## Ti4W5 (P-3m1): reaching a target strain normal to the plane by varying the biaxial strain in the (10-10) plane

The strain normal to the plane of Ti4W5 (P-3m1) depends on the biaxial strain in the (10-10) plane. We look for the biaxial strain in the (10-10) plane that gives 0.9 %, within 0.2 %. For this we run r2SCAN calculations in VASP. The runs are limited to -2, -1, +1 and +2 %.

We start at +1 %. The result is -1.0 %. Our value is too low. It is known that a crystal that is stretched in a plane usually gets thinner across it. This points to -2 % as the next setting. With -2 %, the value is 2.0 %. By a straight line through the last two points, the target lies at about -0.9 %. We run at -1 %, the nearest setting. This gives 1.0 %. This result matches 0.9 % within the tolerance. So the search is complete.